# Biaxial strain in the (0001) plane and the minimum direct gap of AlBO3 (R-3c)

The aim of this series of runs is to find the biaxial strain in the (0001) plane at which the minimum direct gap of AlBO3 (R-3c) reaches 5.80 eV, within 0.01 eV. Each run is a vdW-DF-C09 calculation in SIESTA. The settings available for runs are -3, -1.5, 0, +1.5 and +3 %, and each run uses exactly one of them.

At 0 %, the starting point, the calculation yields 5.89 eV. The value is above the target. Since one run alone does not tell in which direction to go, a second one follows at +3 %, giving 5.65 eV.

Drawing a straight line through the two most recent results puts the target at about +1.1 %. The closest setting that can be used is +1.5 %, which gives 5.81 eV. That result lies close enough to the target of 5.80 eV, and no further runs were needed.

The table below lists every run described above in the order in which it was carried out.

```
strain (%)  minimum direct gap (eV)
0                              5.89
3                              5.65
1.5                            5.81
```